This page records a search for the biaxial strain in the (001) plane that brings the volume per atom of Sr2TiRuO6 (P4/mbm) to 12.627 Å³ (tolerance 0.030 Å³), using PBE as implemented in VASP. The setting may take the values -2, -1, 0, +1 and +2 % and no others.

The first run, at 0 %, gives 12.289 Å³. The result up to this point is too low. Given that stretching a crystal usually gives it more volume, the setting +1 % is taken next, and it gives 12.453 Å³.

A linear estimate from the last two results places the target near +2.1 %, so the next run is made at +2 %, yielding 12.621 Å³. This value meets the target within the tolerance, and the search is therefore complete.